### Finding the biaxial strain in the (001) plane that gives NbCo6W (P4/mmm) a chosen density of states near the Fermi level

The aim is to find the biaxial strain in the (001) plane at which NbCo6W (P4/mmm) has a density of states near the Fermi level of 1.09 states/eV per atom, to within 0.01 states/eV per atom. Each trial setting is calculated with PBEsol using VASP. Runs are available at 0, +1.2, +2.4 and +3.6 % and at no other settings.

At 0 %, the starting point, the calculation yields 0.96 states/eV per atom. With the starting setting at the edge of what is available and its result below the target, the search can only proceed in one direction. It moves to +1.2 %, where the calculation returns 0.99 states/eV per atom. The last step did not go far enough, although its direction was right. A run further along, at +2.4 %, yields 1.04 states/eV per atom. The linear estimate from the last two runs is about +3.6 %. The nearest setting we can use is +3.6 %, and it gives 1.09 states/eV per atom. This is within the tolerance, so the search is complete.